## Looking through crystals of three elements for a given shear modulus

We have 17 crystals of three elements and want one whose shear modulus is 57.39 GPa, plus or minus 7.00 GPa. One candidate at a time, we calculate it with r2SCAN in VASP.

The table below lists the volume per atom for every candidate, taken from earlier calculations.

<table>
<tr><th>candidate</th><th>structure</th><th>volume per atom (Å³)</th></tr>
<tr><td>Cs2ReCl6</td><td>Fm-3m</td><td>30.89</td></tr>
<tr><td>CaTlF3</td><td>cubic perovskite</td><td>17.64</td></tr>
<tr><td>GaAgTe2</td><td>P-4m2</td><td>30.67</td></tr>
<tr><td>SnPb2S3</td><td>P-3m1</td><td>25.97</td></tr>
<tr><td>Al3As2N</td><td>I-4m2</td><td>17.71</td></tr>
<tr><td>Rh3Ge2Se2</td><td>R-3m</td><td>17.05</td></tr>
<tr><td>In2PN</td><td>P-4m2</td><td>20.25</td></tr>
<tr><td>Ti3AlN4</td><td>Pm-3m</td><td>9.30</td></tr>
<tr><td>Hg2TeSe</td><td>R3m</td><td>32.61</td></tr>
<tr><td>YCdPd</td><td>half-Heusler</td><td>24.30</td></tr>
<tr><td>Al6AsN5</td><td>P31m</td><td>11.88</td></tr>
<tr><td>TiSi3O8</td><td>Cmmm</td><td>8.44</td></tr>
<tr><td>CaMg2N2</td><td>P-3m1</td><td>13.08</td></tr>
<tr><td>BaTiF6</td><td>R-3m</td><td>14.26</td></tr>
<tr><td>YCuO3</td><td>cubic perovskite</td><td>10.54</td></tr>
<tr><td>Cd2TeSe</td><td>I-42d</td><td>31.94</td></tr>
<tr><td>HgCdSe2</td><td>P-4m2</td><td>29.29</td></tr>
</table>

So for crystals of three elements, the earlier results suggest a rule: when the volume per atom is larger, the shear modulus is mostly lower. We use that to pick candidates. We start with HgCdSe2, and its shear modulus comes out at 14.32 GPa. Too low. We go to a smaller volume per atom and take YCdPd, whose volume per atom is 24.30 Å³. That gives 19.17 GPa. The value is below the target, so we move to Al3As2N, with its smaller volume per atom of 17.71 Å³. It gives 56.46 GPa. That meets the target of 57.39 GPa within the tolerance, so this crystal is the answer. The search took three runs.